The question here is at which share of S replaced by Se the mean nearest-neighbour distance of PbSnS2 (Pmm2) reaches 2.9455 Å, within 0.0060 Å. I answered it with LDA calculations in the unnamed code. Keep in mind that we can run it at 0, 25, 50, 75 and 100 %, and at no other setting.

At 0 %, the first calculation gave 2.8226 Å. Next comes 25 %, with a result of 2.8281 Å. The reason for this choice is that the first run, at an end of the available settings, gave a value that was too low, which leaves only one side open. That is an improvement, but not yet enough, so the next setting was 50 %, further in the same direction. It gave 2.8310 Å. That step went the right way but not far enough, so the next run was at 100 %, further on. It gave 2.9492 Å. This result is close enough to 2.9455 Å, so no further runs are needed. The search took four runs in total.